For YScIn2N4 (Cm), the biaxial strain in the (100) plane that gives a band gap of 1.29 eV, within 0.02 eV, is sought with revPBE calculations in Quantum ESPRESSO. Structural relaxation used a different method, r2SCAN. The search is limited to runs at -2, -1, 0, +1 and +2 %.

The search starts at 0 % and gets 1.22 eV. This is below the target. To find the direction, a second run follows at -2 %, giving 1.34 eV.

The last two runs, joined by a straight line, point to about -1.2 %. -1 % is the closest available and gives 1.29 eV. The result lies within tolerance, and the search is complete after three runs.